Among 11 crystals of space group Cm, one with a Debye temperature of 459 K, within 10 K, was sought. Each candidate was calculated in turn with MACE-MPA-0 in MACE 0.3.16. The volume per atom of each candidate was known from earlier calculations and is listed below.

```
candidate      volume per atom (Å³)
MgCo5O6                       12.36
Cd6TeSe4S                     30.59
Zn4Cd2TeSe2S3                 24.75
Sc2TiSnO7                     14.15
Ta3Nb3As2P4                   16.16
Ta4Nb2O15                     13.37
MnHgS2                        24.71
Sn4TeSe2S5                    26.28
Ta3Nb4VC2N6                   10.87
Y3Sc2AlN6                     12.85
WMoSbAsP2                     17.05
```

Candidates were chosen using a trend seen in earlier results for crystals of space group Cm, where a larger volume per atom mostly came with a lower Debye temperature.

First, Cd6TeSe4S was calculated, giving 173 K. This was too low, so a crystal with a smaller volume per atom came next: WMoSbAsP2, with a volume per atom of 17.05 Å³. It gave 369 K. To raise the value, a smaller volume per atom was needed. Y3Sc2AlN6, with a volume per atom of 12.85 Å³, came next and gave 587 K. The straight line through the two latest results met the target at a volume per atom of about 15.32 Å³, and Ta3Nb3As2P4, at 16.16 Å³, was the nearest candidate left. It gave 463 K. This crystal met the target of 459 K and was therefore the one sought.